# Minimum direct gap across crystals that contain potassium: looking for a match to the target

Which of 11 crystals that contain potassium has a minimum direct gap of 7.3 eV, within 0.2 eV? The minimum direct gap was calculated with MS2 in GPAW 26.7.0, one candidate at a time. The crystal structures were relaxed beforehand with PBE, a different method from the one used for the values here. The candidates are listed below together with their mean atomic mass, which was already available.

```
candidate,mean atomic mass (u)
KAuSeO6 (P312),46
RbKZn2F6 (Fm-3m),37
KTlF4 (I4/mcm),53
KCl (rock salt),37
KAu3O2 (P-3m1),110
K2Na2PBr (P4mm),39
KAuF4 (I4/mcm),52
KCl (CsCl type),37
K6AsP (P-6m2),43
RbKMg2F6 (Fm-3m),29
K2HgSiSe4 (I-4),78
```

Earlier data on crystals that contain potassium point the way here. Those with a higher mean atomic mass mostly show a smaller minimum direct gap. A first calculation for KCl (CsCl type) yields a minimum direct gap of 5.7 eV. The result lies below the target. We therefore moved to a lower mean atomic mass and tried RbKMg2F6 (29 u), which gives 7.4 eV. That settles it. This crystal is the one looked for, after two runs in total.